Maximum zone-centre phonon frequency without LO shift among crystals that contain cobalt

Calculations with EAM in LAMMPS 22 Jul 2025, done one candidate at a time, are used to find which of 9 crystals that contain cobalt has a maximum zone-centre phonon frequency without LO shift of 279 cm⁻¹ within 2 cm⁻¹.

Earlier calculations give the mean nearest-neighbour distance of each candidate, as listed below.

| candidate | structure | mean nearest-neighbour distance (Å) |
|---|---|---|
| Co2PdPt | P4/mmm | 2.614 |
| Co9Cu5 | P3m1 | 2.508 |
| CoW | CsCl type | 2.615 |
| FeCoPd | Pmm2 | 2.554 |
| Co3Pd2 | R-3m | 2.583 |
| Fe2CoPd | Cmmm | 2.603 |
| CoNiPt | P2/m | 2.520 |
| Co3Pd3Pt2 | P4mm | 2.584 |
| CoNi2Pt | Pmmm | 2.490 |

Among crystals that contain cobalt, a larger mean nearest-neighbour distance has mostly gone with a lower maximum zone-centre phonon frequency without LO shift in earlier results, and the search uses this to choose.

1. Co3Pd2 comes first. Its maximum zone-centre phonon frequency without LO shift is 276 cm⁻¹.
2. Since the result falls short of the target, FeCoPd follows, its mean nearest-neighbour distance being smaller at 2.554 Å. The result is 265 cm⁻¹.
3. The rule of thumb fails for FeCoPd, whose result moved away from the target. The search continues with this in mind, as mean nearest-neighbour distance is not all that matters. With the result too low, CoNiPt is chosen for its smaller mean nearest-neighbour distance of 2.520 Å. It returns 279 cm⁻¹.

The search ends here, since this crystal meets the target of 279 cm⁻¹.